Target: a defect formation energy of 5.792 eV, within 0.200 eV. Candidates: 10 silicon vacancies in crystals that contain carbon. Method: PBEsol in the unnamed code, one candidate per run. Known values of outward shift of the neighbours from earlier calculations:

| candidate | crystal structure | defect | mean outward shift of neighbours (Å) |
|---|---|---|---|
| ZrSiC2 | P3m1 | Si vacancy (site 2 of 2), cell of 31 atoms | 0.5 |
| Si14SnC | P-42m | Si vacancy (site 3 of 5), cell of 31 atoms | -0.4 |
| Si4GeC | P3m1 | Si vacancy (next to 1 Ge and 3 Si), cell of 23 atoms | -0.4 |
| Nb10Si6C | P-31m | Si vacancy, cell of 33 atoms | 0.0 |
| Si6GeSn3C2 | P3 | Si vacancy (site 2 of 2), cell of 35 atoms | 0.4 |
| Si7C | C2/m | Si vacancy (site 1 of 7), cell of 31 atoms | 0.1 |
| Si4SnC5 | Cm | Si vacancy (site 4 of 4), cell of 29 atoms | 0.2 |
| Si3SnC4 | P3m1 | Si vacancy (site 2 of 3), −1.5% biaxial strain in the (0001) plane, cell of 31 atoms | 0.2 |
| TaSi3C4 | Cm | Si vacancy (site 1 of 3), cell of 23 atoms | 0.2 |
| Si4Ge3Sn4C5 | Pm | Si vacancy (site 2 of 4), cell of 31 atoms | 0.1 |

This trend holds for silicon vacancies in crystals that contain carbon in earlier results: a larger outward shift of the neighbours mostly means a higher defect formation energy. It guides the next choice. A first calculation, for the Si vacancy in Si7C, gives 1.919 eV. Below the target, the search moves to a larger outward shift of the neighbours and takes the Si vacancy in ZrSiC2 (0.5 Å). This gives 5.923 eV. This crystal matches the target of 5.792 eV. No further candidates are needed.